Finding the biaxial strain in the (001) plane that gives Cr3Rh (Pm-3n) the right volume per atom

The question is which biaxial strain in the (001) plane gives Cr3Rh (Pm-3n) a volume per atom of 11.91 Å³, within a tolerance of 0.01 Å³. Each step is a calculation with r2SCAN, carried out in VASP. Because runs can only be performed at -1, -0.5, 0, +0.5 and +1 %, the question comes down to choosing among these settings.

At +0.5 %, the opening run comes out at 12.13 Å³. It is known that stretching a crystal usually gives it more volume. Since the value found so far is too high, the search shifts accordingly to −0.5 %, where the result is 11.99 Å³. On a linear estimate, the target lies at about −1.07 %. The nearest setting that can be used is −1 %, and it gives 11.92 Å³. That is within the tolerance, so the search ends there, after three runs.

Taken together, the calculations described so far appear in the following table in the order in which they were run.

| strain (%) | volume per atom (Å³) |
|---|---|
| 0.5 | 12.13 |
| −0.5 | 11.99 |
| −1 | 11.92 |